For AlGaO3 (R-3), the thickness of a film with (0001) faces giving a minimum direct gap of 3.781 eV, with a tolerance of 0.020 eV, was searched for. The calculations were carried out at the PBE level using SIESTA. Structural relaxation had been performed with PBEsol before the calculations reported here. For this search, computations are limited to the settings 4.4, 8.8, 13.3 and 17.7 Å.

Initially, 17.7 Å was used, and 3.854 eV was obtained. A value above the target was obtained in the first run, which used a setting at one end of the range. The search is therefore continued on the one remaining side, with 13.3 Å. The result is 3.823 eV. As the last step fell short in the correct direction, the next run was performed at 4.4 Å. It gave 2.951 eV. The runs at 4.4 Å and 13.3 Å lie on either side of the target. Accordingly, 8.8 Å was tried next, yielding 3.778 eV. The tolerance is met, and the search is concluded with four runs in total.

All runs described above are listed in the table below in the order in which they were performed.

```
thickness (Å),minimum direct gap (eV)
17.7,3.854
13.3,3.823
4.4,2.951
8.8,3.778
```